Search over strain along [100] under uniaxial stress for a target density of SiGeO4 (Cmmm)

For SiGeO4 (Cmmm), the question was at which strain along [100] under uniaxial stress its density would equal 5.066 g/cm³, within 0.008 g/cm³. It was answered with PBE calculations run in VASP 6.6.1. The settings open to the runs were limited to -2, -1, 0, +1 and +2 %.

The search began at +1 %, which gave 5.101 g/cm³. The value so far was too high. Since stretching a crystal usually lowers its density, the next run used +2 %, which gave 5.061 g/cm³. This met the target within the tolerance. In all, two runs were made. An interpolation between the results placed exactly 5.066 g/cm³ at about +1.88 %.